**Locating a given bulk modulus among crystals of two elements**

The question considered is which of 10 crystals of two elements reaches a bulk modulus of 47.05 GPa, with a tolerance of 5.00 GPa. The bulk modulus is computed candidate by candidate, with PBE+D3(BJ) in Quantum ESPRESSO.

Each candidate's volume per atom has already been calculated. The values are given in the table below.

```
candidate          volume per atom (Å³)
ZnO (rock salt)                     9.9
SnO2 (CdI2 type)                   13.7
P2Se3 (R-3m)                       20.1
ZnO (P4_2/mnm)                     12.6
SnTe2 (P6_3mc)                     30.3
BaCl2 (CdI2 type)                  35.0
MgI2 (CdI2 type)                   33.5
ZnO (wurtzite)                     12.1
InP (zinc blende)                  25.7
HgS (P3_221)                       23.7
```

Among crystals of two elements, a larger volume per atom has mostly gone with a lower bulk modulus in earlier results, and the search uses this as a guide. MgI2 is taken first. Its bulk modulus comes out as 17.73 GPa. Since the result is below target, SnTe2 is chosen for its smaller volume per atom of 30.3 Å³. It gives 47.48 GPa. As the result falls within the tolerance, this crystal is the one the search was for.